### Setting the lattice parameter c of TaW3C2 (P6_3/mmc) by adjustment of the pressure

We seek the pressure at which TaW3C2 (P6_3/mmc) attains a lattice parameter c of 19.3248 Å, within 0.0100 Å, using PBEsol calculations in GPAW. Calculations are, however, available only at 0, 4, 8 and 12 GPa, so the answer must be drawn from these settings alone.

We begin at 0 GPa, which gives 19.5694 Å. It is known that pressure usually shortens the lattice parameters. As the result obtained so far is too high, the search moves accordingly to 4 GPa, where the value is 19.4852 Å.

On a linear estimate, the target should be met at approximately 11.6 GPa. The closest setting on offer is 12 GPa, and there the result is 19.3271 Å. The result lies within the tolerance, so no further runs are needed.

The runs described above are listed in the table below, in the order in which they were carried out.

| pressure (GPa) | c (Å) |
|---|---|
| 0 | 19.5694 |
| 4 | 19.4852 |
| 12 | 19.3271 |